### Effective electron mass across crystals that contain zinc: searching for a target value

Out of 10 crystals that contain zinc, the goal is one with an effective electron mass of 0.644 mₑ, within 0.030 mₑ. Candidates are calculated one after another with r2SCAN in VASP 6.6.1. Earlier calculations give the following band gaps for the candidates:

| candidate | structure | band gap (eV) |
|---|---|---|
| Mg3Zn2Cd3Te8 | Pm | 1.6 |
| Sr2ZnWO6 | Fm-3m | 3.3 |
| CsZnAs3O6 | R3 | 3.4 |
| Zn3Cd2Te3Se2 | Cm | 1.2 |
| ZnAgAsO4 | I-4 | 1.4 |
| ZnSn3S4 | P3m1 | 1.0 |
| K4ZnP2 | R-3m | 1.3 |
| Zn2CdS3 | I-4m2 | 2.1 |
| Zn4Sn4SbP7 | P1 | 0.7 |
| YZnSiN3 | Cc | 2.6 |

For crystals that contain zinc, previous results suggest that the band gap and the effective electron mass tend to rise together. So a candidate with a larger band gap is likely to have a larger effective electron mass as well. Starting with Zn4Sn4SbP7, the result is 0.091 mₑ. We are below the target, so I chose ZnAgAsO4, which has a larger band gap (1.4 eV). The calculation gives 0.348 mₑ. The linear estimate through the last two runs is a band gap near 2.2 eV. The best match left is Zn2CdS3, with 2.1 eV, giving 0.181 mₑ. Contrary to the rule of thumb, Zn2CdS3 ends up further from the target, so other things besides the band gap matter. To bring the value up, the next candidate needs a larger band gap. That is Sr2ZnWO6, with 3.3 eV, which gives 1.678 mₑ. Drawing a straight line through the last two points, the target sits near a band gap of 2.5 eV. The closest remaining crystal is YZnSiN3, at 2.6 eV, which gives 0.636 mₑ. So this crystal is the one, found after five runs.